In this example, runs with r2SCAN in VASP are made at different settings of pressure until the lattice parameter c of LaFeAsO (P4/nmm) lies within 0.010 Å of 8.548 Å. Only the settings 0, 1.5, 3 and 6 GPa can be computed.

A first calculation at 0 GPa gives 8.612 Å. The current value is too high, and pressure usually shortens the lattice parameters. Accordingly, 3 GPa is chosen next. It gives 8.485 Å. The last two results, joined by a straight line, meet the target at about 1.5 GPa. At 1.5 GPa, the available setting closest to this, the result is 8.554 Å. The result lies within the tolerance of the target value, and the search stops after three runs.